For WMoO6 (P4/mmm), the pressure that brings the lattice parameter c to 7.60 Å within 0.01 Å was sought through calculations with PBE in VASP. Runs are restricted to the settings 0, 2.5, 5, 7.5 and 10 GPa.

Initially, a value of 7.55 Å was obtained at 10 GPa. Because pressure usually shortens the lattice parameters, a value that is too low indicates on which side the next setting should lie. Accordingly, 7.5 GPa was tried, with a result of 7.57 Å. Continuing in the same direction, a run was made at 2.5 GPa, which yielded 7.63 Å. By a linear estimate, the target is reached at about 5.0 GPa. The run at the nearest setting, 5 GPa, yielded 7.60 Å. The target of 7.60 Å was thus met within the tolerance, and no further runs were made.